We want to find the biaxial strain in the (100) plane at which Rb2S3 (Cmc2_1) has an in-plane stress of −0.230 GPa, to within 0.020 GPa, using PBE in CP2K. Only the settings -1, -0.5, +0.5 and +1 % are available for runs, so the search is limited to these.

The search begins at +1 %, where the value is 0.220 GPa. Our current value is too high. Physics points the way here: more stretching needs more tensile stress. Following that, we moved to +0.5 % and obtained 0.111 GPa. Drawing a straight line through the last two results puts the target near −1.06 %, so we run at −1 %, the closest setting available, and get −0.237 GPa. That is close enough to the target of −0.230 GPa, and no further runs are needed.

For reference, all of these runs are collected here in the order in which they were made.

```
strain (%)  in-plane stress (GPa)
1                           0.220
0.5                         0.111
−1                         −0.237
```